We're looking through 11 crystals of two elements for a density of 15.4 g/cm³, with a tolerance of 0.5 g/cm³. The density of each candidate is calculated with HSE06 in the unnamed plane-wave code as we go. What we have to start with is the mean atomic mass of each one:

| candidate | structure | mean atomic mass (u) |
|---|---|---|
| GaAs | zinc blende | 72.3 |
| Al2Ru | Fddd | 51.7 |
| BaO2 | I4/mmm | 56.4 |
| VO2 | P4_2/mnm | 27.6 |
| CrPt4 | I4/m | 166.5 |
| Ta2Ru | I4/mmm | 154.3 |
| Ti2V | Cmcm | 48.9 |
| ZrS | rock salt | 61.6 |
| VB | Cmcm | 30.9 |
| SiS2 | C222_1 | 30.7 |
| InCl | Cmcm | 75.1 |

Because earlier results for crystals of two elements show a higher mean atomic mass mostly paired with a higher density, the mean atomic mass guides which candidate to try.

The first candidate is Al2Ru, and it gives 6.3 g/cm³. This undershoots. The search turns to Ta2Ru, whose mean atomic mass is higher at 154.3 u. The result is 15.6 g/cm³. So this is the crystal we were looking for.